**Zr2HfNb2N5 (R3m): adjusting pressure to obtain a required lattice parameter c**

For Zr2HfNb2N5 (R3m), the question is which pressure yields a lattice parameter c of 38.75 Å, within 0.03 Å. The answer is sought through r2SCAN calculations performed with VASP. Calculations are available only at the following settings: 0, 4, 8, 12 and 16 GPa.

The run at 0 GPa returns 38.93 Å. At this stage the result is too high. It is known that pressure usually shortens the lattice parameters. The search therefore moves to 8 GPa, where the value is 38.62 Å. On a linear estimate from the last two runs, about 4.6 GPa is required. The run at 4 GPa, closest to this, gives 38.77 Å. With this result inside the tolerance, the search stops.